# Share of Cl replaced by I needed for a given longitudinal speed of sound in KCl (rock salt)

The aim is to find the share of Cl replaced by I at which KCl (rock salt) has a longitudinal speed of sound of 4.16 km/s, within 0.07 km/s. Method: r2SCAN in VASP. Calculations can be done at 0, 25, 50, 75 and 100 % and at no other setting.

First run: 25 %, result 3.51 km/s. That is too low, and one run does not show which way to go. A second run at 0 % gives 4.11 km/s. This is within the tolerance of the target, so the search ends.